Among 10 crystals of space group P-3m1 that contain oxygen, we searched for one with a band gap of 0.711 eV, within 0.060 eV, calculating the band gap with rVV10 in the unnamed plane-wave code for one candidate at a time.

The following table lists the candidates together with their formation energy, taken from earlier calculations.

```
candidate  formation energy (eV/atom)
Y2O3                            -3.74
Ga2Fe2O5                        -1.50
Sn2Sb2O5                        -1.03
Ga2Ge2O5                        -1.32
Y2Ge2O5                         -2.33
Ge2Sb2O5                        -0.93
Sc2Ge2O5                        -2.34
In2Ge2O5                        -1.22
Lu2Ge2O5                        -2.30
MgMn2O8                         -1.65
```

Earlier results for crystals of space group P-3m1 that contain oxygen showed that those with a higher formation energy mostly had a smaller band gap. This trend guided the choice of candidates.

The first candidate was MgMn2O8, with a calculated band gap of 1.488 eV. As the result was too high, Sn2Sb2O5 followed, with a higher formation energy of -1.03 eV/atom. It gave 0.000 eV. A linear estimate from the last two results indicated a formation energy of about -1.33 eV/atom. The nearest remaining candidate, Ga2Ge2O5 (-1.32 eV/atom), yielded 0.678 eV. With 0.678 eV, Ga2Ge2O5 satisfied the target, and the search ended after three runs.